At which share of Ti replaced by Nb does the mean nearest-neighbour distance of Ti3Al5Co4 (Pm) come to 2.563 Å, within 0.003 Å? Calculations with SevenNet-0, performed in SevenNet, are used to answer this. Calculations are available only at the following settings: 0, 33.3, 66.7 and 100 %.

The first run, at 33.3 %, gives 2.534 Å.

With the value too low and only one run available, the correct direction is unknown. A run at 0 % gives 2.531 Å.

The result moved away from the target, so the direction is reversed. At 66.7 %, the value is 2.565 Å.

The result agrees with the target of 2.563 Å within the tolerance, so no further runs are needed.

By interpolation between the runs, a value of exactly 2.563 Å corresponds to about 64.5 %.